**Adjusting the biaxial strain in the (11-20) plane to set the mean nearest-neighbour distance of In2AsP (R3m)**

Calculations with MACE-MPA-0 in MACE were made to find at which biaxial strain in the (11-20) plane the mean nearest-neighbour distance of In2AsP (R3m) would come to 2.57 Å, with a tolerance of 0.01 Å. No settings other than -2.4, -1.2, 0, +1.2 and +2.4 % could be used for the runs.

The search began at 0 %, where the value came out at 2.61 Å.

So far the result had been too high. It is known that stretching a crystal usually moves its atoms apart. The search therefore moved to −2.4 %, and this gave 2.57 Å. With 2.57 Å at −2.4 %, the target was met, and no further runs were needed. The search had taken two runs.